# Share of W replaced by Mo as a means of fixing the Young's modulus of W3Si5Ge (Cm)

Target: a Young's modulus of 380 GPa ± 1 GPa for W3Si5Ge (Cm). Parameter varied: share of W replaced by Mo. Method: PET-OMAD-S, UPET 0.3.1. Calculations can be carried out at the following settings only: 0, 33.3, 66.7 and 100 %.

At 100 % the first result is 363 GPa.

Since the result at the extreme setting was already too low, the search continues on the one remaining side with 33.3 %, which gives 380 GPa.

That lies within the tolerance, and no further runs are needed.